**Selecting a crystal from crystals of space group Pmm2 by its density**

Among 10 crystals of space group Pmm2, a crystal with a density of 5.31 g/cm³ is sought, with a tolerance of 0.40 g/cm³. Each candidate is calculated in turn, using PBEsol in the unnamed plane-wave code. The table below gives the known mean atomic mass for every candidate.

| candidate | mean atomic mass (u) |
|---|---|
| SrHfTiSnO6 | 52.87 |
| Ni3Ir5Ge4 | 118.97 |
| InCuSeS | 72.35 |
| CoNi6Pt | 75.77 |
| K2NbSbO6 | 38.89 |
| Nb3VN4 | 48.21 |
| Co5CuSn2 | 74.45 |
| MgCdSeS | 61.94 |
| Au6GeSn | 171.64 |
| Ti2TaMoSi4 | 60.62 |

The choice of candidates rests on earlier results for crystals of space group Pmm2. In these, the density is mostly higher where the mean atomic mass is higher.

The search starts with Co5CuSn2, which gives 9.85 g/cm³.

Since the result lies above the target, a crystal with a lower mean atomic mass is taken next: K2NbSbO6, at 38.89 u, which gives 5.11 g/cm³.

This value is within the tolerance. The search thus ends after two runs with this crystal.